## Matching a wanted substitution energy within silver-doped crystals

We search 11 silver-doped crystals for a substitution energy of 2.190 eV, within 0.200 eV. Each candidate is calculated in turn with PBEsol in the unnamed plane-wave code.

Earlier calculations give the distance to the site's neighbours of each candidate. The table lists these values.

```
candidate,crystal structure,defect,mean distance to neighbours (Å)
Zn4CdTe4Se,Imm2,"Ag-doped, cell of 50 atoms",2.66
Si3N4,P6_3/m,"Ag-doped, cell of 42 atoms",2.02
LaGa3Cu,I4mm,"Ag-doped, cell of 25 atoms",2.54
SrNi2Ge,P6_3/mmc,"Ag-doped, cell of 32 atoms",2.59
Hg4TeSe3,P3m1,"Ag-doped, cell of 32 atoms",2.66
CuInS2,I-42d,"Ag-doped, cell of 32 atoms",2.46
ZnS,R3m,"Ag-doped, cell of 30 atoms",2.44
In2AuSn2,C222,"Ag-doped, cell of 30 atoms",2.87
BiFeO3,R3c,"Ag-doped, cell of 30 atoms",2.49
CaZnNiP2,I-4m2,"Ag-doped, cell of 25 atoms",2.57
MgZnO2,Pmc2_1,"Ag-doped, cell of 32 atoms",2.19
```

In earlier results for silver-doped crystals, the distance to the site's neighbours and the substitution energy mostly move in opposite directions. A larger distance to the site's neighbours thus points to a lower substitution energy. This guides the choice.

The first candidate is Ag-doped CuInS2. Its substitution energy comes out at 1.467 eV. This lies below the target. We therefore try Ag-doped ZnS, whose distance to the site's neighbours is smaller, at 2.44 Å. Its result is 2.308 eV. This crystal meets the target of 2.190 eV. No more candidates need testing.